At which pressure does the density of GeSnF4 (P2_1) reach 4.75 g/cm³, within 0.02 g/cm³? Calculations with rVV10 in VASP 6.6.1 are used to answer this question. Within this study, a crystal can be computed at 0, 1, 2 and 3 GPa only.

Starting at 0 GPa gives a value of 4.57 g/cm³.

It is well established that pressure raises the density. As the current result was too low, the setting 1 GPa was the sensible next choice, and it returned 4.75 g/cm³.

The value is acceptably close to 4.75 g/cm³, and no further runs are required.